# Selecting among films with (11-20) faces by maximum atomic spin moment

Among 8 films with (11-20) faces, we searched for one with a maximum atomic spin moment of 2.0 μB, within 0.1 μB, calculating the maximum atomic spin moment with PBE in CP2K 2026.2 for one candidate at a time. The crystal structures had been relaxed with PBEsol before these calculations. The density of states near the Fermi level of each candidate, known from earlier calculations, is listed below.

| candidate | crystal structure | film | DOS within 0.2 eV of the Fermi level (states/eV per atom) |
|---|---|---|---|
| HfTiN2(11-20) | P-6m2 | 7.4 Å | 0.72 |
| SrMn2As2(11-20) | P-3m1 | 4.0 Å | 0.67 |
| CoNiCu(11-20) | P3m1 | 6.2 Å | 1.05 |
| FePt(11-20) | R-3m | 5.4 Å | 0.91 |
| Co3Ge2(11-20) | P-6m2 | 3.9 Å | 1.26 |
| NiCu(11-20) | WC type | 6.2 Å | 1.05 |
| TiCrSb2(11-20) | P-3m1 | 6.1 Å | 0.61 |
| CrSb(11-20) | NiAs type | 7.9 Å | 0.53 |

Previous results on films with (11-20) faces showed the density of states near the Fermi level and the maximum atomic spin moment mostly moving in opposite directions, those with a higher density of states near the Fermi level having a smaller maximum atomic spin moment. This guided the search. The search started with TiCrSb2(11-20) and obtained 3.8 μB. The result exceeded the target, so a candidate with a higher density of states near the Fermi level was calculated next. For FePt(11-20), with 0.91 states/eV per atom, the result was 3.2 μB. Since the value exceeded the target, the next candidate was chosen with a higher density of states near the Fermi level. The calculation for CoNiCu(11-20) (1.05 states/eV per atom) yielded 2.0 μB. The result met the target of 2.0 μB within the tolerance, and this crystal was taken as the one sought.